For Ni3PtSi4 (Pm), the strain along [010] under uniaxial stress is sought at which the transverse strain equals 0.650 % within a tolerance of 0.100 %. The calculations are done with PBE in the unnamed code. The settings for which runs can be made are limited to -3, -1.5, +1.5 and +3 %. Values between or beyond these cannot be calculated.

The initial calculation at +3 % yields -1.146 %. The result so far is too low, and since a crystal that is stretched in one direction usually shrinks across it, the setting +1.5 % is the appropriate next step. It gives -0.593 %. A straight line through the last two runs reaches the target at about -1.9 %. The nearest available setting is -1.5 %, which gives 0.631 %. This result is acceptable within the tolerance, which ends the search.